Debye temperature of CdTe (zinc blende) tuned by share of Cd replaced by Mg

Goal: a Debye temperature of 183.1 K (within 1.0 K) for CdTe (zinc blende), to be reached by adjusting the share of Cd replaced by Mg. All runs used PBEsol in VASP. Runs were possible only at 0, 25, 50, 75 and 100 %.

The first run, at 0 %, gave 159.2 K. The first run had used a setting at one end of the range, and its result was too low. Only settings on one side were left, so 25 % came next. It gave 162.6 K. Since the last step had not gone far enough, the next run went further, to 50 %, and gave 167.3 K.

The last step went the right way but not far enough, so the next run was at 75 %, further on. It gave 173.8 K. Still short of the target after a step in the right direction, so the setting was moved on to 100 %. Result: 182.9 K. This result was close enough to the target of 183.1 K, within the tolerance, and the search was finished.